We want to know at which biaxial strain in the (001) plane the volume per atom of ZrHfTiN3 (Imm2) comes to 10.483 Å³, allowing 0.020 Å³ either way. PET-OMAD-S calculations in UPET will tell us. In this exercise, calculations are limited to -3, -2, -1 and 0 %.

Starting at −1 %, we obtain 10.739 Å³. We move to −3 %, since the value so far is too high and stretching a crystal usually gives it more volume. This run gives 10.472 Å³. This is within the tolerance, so the search ends here. For exactly 10.483 Å³, interpolating between the runs gives a setting of about −2.92 %.